Tuning the mean nearest-neighbour distance of Al6CuRu2 (C2/m) by pressure

The question addressed here is at which pressure the mean nearest-neighbour distance of Al6CuRu2 (C2/m) equals 2.587 Å to within 0.003 Å. Calculations with optB88-vdW in CP2K 2026.2 are used to answer it. The available runs are restricted to the settings 0, 2.5, 5 and 10 GPa.

A first calculation at 0 GPa gives 2.615 Å. It is known that pressure usually brings the atoms closer together. With the present value too high, the appropriate next setting is 2.5 GPa, and it gives 2.599 Å.

A linear estimate from the last two runs places the target near 4.4 GPa. The closest setting available, 5 GPa, yields 2.585 Å. This meets the target: at 5 GPa, the result is 2.585 Å.